Task: among 14 crystals of space group I-4, find one whose effective hole mass is 0.36 mₑ, within 0.06 mₑ. The effective hole mass comes from LDA calculations in GPAW 26.7.0, done one at a time.

The table below gives the band gap of every candidate, taken from earlier calculations.

| candidate | band gap (eV) |
|---|---|
| LiAl2AgS4 | 2.731 |
| Ga2HgTe4 | 0.715 |
| Mg2SiSnAs4 | 1.089 |
| Mg2SiSnN4 | 2.331 |
| Zn2SiGeP4 | 0.970 |
| ZnAlBS4 | 2.807 |
| HfHg2Se4 | 1.008 |
| LiGa2AgSe4 | 1.205 |
| Al2CdTe4 | 1.614 |
| WMoPb2O8 | 2.599 |
| ZnAl2Te4 | 1.461 |
| Ga2CdSe4 | 1.304 |
| BaW2PbO8 | 3.521 |
| In2CdTe4 | 0.752 |

Previous results for crystals of space group I-4 suggest a link: a larger band gap mostly comes with a larger effective hole mass. The choice of candidates follows this. The first calculation, for Mg2SiSnAs4, gives 0.25 mₑ. Since the value is too low, LiGa2AgSe4 is chosen next for its larger band gap, 1.205 eV. It gives 0.36 mₑ. This crystal is the one that was looked for, and the search ends after two runs.